## Finding the biaxial strain in the (0001) plane that gives W2TeSe2S (P3m1) a chosen minimum direct gap

This section looks for the biaxial strain in the (0001) plane at which the minimum direct gap of W2TeSe2S (P3m1) comes to 0.84 eV (to within 0.02 eV). The calculations use rev-vdW-DF2 in VASP 6.6.1. A run may be requested at -0.8, 0, +0.8 and +1.6 %, but not at any other setting.

The search starts at +0.8 %. The result there is 0.75 eV. The value is too low. A single run cannot tell us in which direction to move, so we try +1.6 % next, which gives 0.65 eV.

A linear estimate from the last two runs puts the target at roughly +0.08 %. We therefore run at 0 %, the closest available setting, and obtain 0.85 eV. The result falls within the tolerance, so no further runs are needed. In all, three runs were made.